Goal: a density of 8.281 g/cm³ (within 0.007 g/cm³) for MoGe2 (Pnma), reached by changing the strain along [001] under uniaxial stress. Calculations were done with PBE in VASP. Calculations could be set up at 0, +1, +2 and +3 % and at no other settings.

At 0 %, the first calculation gave 8.322 g/cm³. Because stretching a crystal usually lowers its density and the last result was too high, the next setting followed directly: +1 %. Its run gave 8.277 g/cm³. It lay within the tolerance, and the search stopped there.